Here the question is at what biaxial strain in the (100) plane the in-plane stress of NiPdSiGe (P4mm) comes to -1.73 GPa within 0.20 GPa, and it is answered by PET-OMat-S calculations run in UPET 0.3.1. Only the settings -1.6, -0.8, +0.8 and +1.6 % were accessible in the calculations.

The search begins at +1.6 %, where the result is 1.59 GPa.

So far the result is too high, and more stretching needs more tensile stress. The search therefore moves to +0.8 %, where the value is 0.87 GPa.

Next, -1.6 % is chosen as the available setting nearest to -2.09 %, where a straight line through the last two results meets the target. It gives -1.86 GPa.

This lies within the tolerance, so the search ends here.